We search 11 crystals that contain gallium for an elastic constant C12 of 67.11 GPa, within 4.00 GPa, calculating one candidate at a time with CHGNet 0.3.0 in the chgnet package. Known from earlier work, the mean nearest-neighbour distance of each candidate is shown below.

```
candidate             mean nearest-neighbour distance (Å)
ScGa (CsCl type)                                    2.900
GaSn2 (fluorite)                                    2.992
LiGa2Ni (Heusler)                                   2.567
Ga2O3 (R-3)                                         1.940
Ga2O3 (R-3c)                                        1.951
CsGaTc2O6 (P4/mmm)                                  2.003
GaInSb2 (P3m1)                                      2.738
Ga2Au (antifluorite)                                2.689
GaInN2 (P3m1)                                       2.014
LiGa2Pt (Heusler)                                   2.674
GaSb (zinc blende)                                  2.691
```

For crystals that contain gallium, previous calculations show a trend: as the mean nearest-neighbour distance rises, the elastic constant C12 mostly falls. A larger mean nearest-neighbour distance therefore suggests a lower elastic constant C12.

1. The first candidate is GaSb, with an elastic constant C12 of 33.30 GPa.
2. This is too low, so a crystal with a smaller mean nearest-neighbour distance is next: LiGa2Ni, with 2.567 Å. It gives 84.23 GPa.
3. Based on a straight line through the last two values, the target lies at a mean nearest-neighbour distance of approximately 2.609 Å. The closest candidate not yet calculated is LiGa2Pt, at 2.674 Å, and its result is 101.04 GPa.
4. Contrary to the expectation from its mean nearest-neighbour distance, LiGa2Pt is further from the target. We continue with this in mind. To lower the result, we choose Ga2Au, whose mean nearest-neighbour distance of 2.689 Å is larger. The calculation gives 68.75 GPa.

This result lies within the tolerance, which identifies the crystal being searched for.